## A search among sheets that contain tantalum for a given work function

This search goes through 10 sheets that contain tantalum to find one with a work function of 5.51 eV within 0.02 eV. The calculations use PBE+D3(BJ) in GPAW, one crystal at a time.

For each candidate, the mean nearest-neighbour distance is already known from previous calculations. The values are:

```
candidate	form	mean nearest-neighbour distance (Å)
TaMoSe4	single layer	2.559
TaSnS4	3 layers	2.487
Zr3TaSe8	single layer	2.646
Ta2PdSe2S4	single layer	2.442
HfTaVSe6	2 layers	2.563
HfTaTe4	2 layers	2.813
TaBiSe4	2 layers	2.628
TaSnSe4	2 layers	2.608
TaS2	turned 180°, S over a hollow	2.469
Ta2SiS2	single layer	2.505
```

In earlier results for sheets that contain tantalum, crystals with a larger mean nearest-neighbour distance were mostly found to have a smaller work function. This is taken into account when selecting the next candidate.

Starting with TaMoSe4, we obtain a work function of 5.40 eV. The result lies below the target. We therefore move to a smaller mean nearest-neighbour distance and calculate Ta2SiS2 (2.505 Å), which yields 5.10 eV. Against expectation, the result for Ta2SiS2 is further off. The mean nearest-neighbour distance is only a rough guide, and the search proceeds. Since the value is too low, the next candidate is Ta2PdSe2S4, with a smaller mean nearest-neighbour distance of 2.442 Å. Its result is 5.51 eV. This is the crystal that was looked for, so the search ends here.